A chosen transverse strain for AlCoAg (I4mm), reached by varying the strain along [001] under uniaxial stress

The question is at what strain along [001] under uniaxial stress the transverse strain of AlCoAg (I4mm) equals 0.3 %, give or take 0.1 %. Each run is a PET-OMAD-S calculation in UPET. The available settings are -1.6, -0.8, +0.8 and +1.6 %, and no others.

Run one is at +1.6 % and yields -0.6 %. The value so far is too low. Since a crystal that is stretched in one direction usually shrinks across it, the next setting to try is +0.8 %. It gives -0.3 %. The last two runs, joined by a straight line, point to about -0.80 %. So the next run is at -0.8 %, the nearest setting available, and it gives 0.3 %. That matches 0.3 % within the tolerance, so no more runs are needed.